Our question concerns Si (P6_3/mmc): which biaxial strain in the (10-10) plane yields a band gap of 1.38 eV within 0.02 eV? We proceed by running SCC-DFTB calculations in DFTB+ 25.1. Calculations are available only at -1, -0.5, 0, +0.5 and +1 %, so the answer has to be one of these settings.

At -0.5 %, the starting point, the result is 1.32 eV. Too low so far. Since one run alone does not show which way to go, a second one follows at 0 %, yielding 1.26 eV.

Fitting a straight line to the last two runs puts the target at about -1.00 %. We take -1 %, as close as we can get, and find 1.38 eV. That is close enough to 1.38 eV, and the search stops after three runs.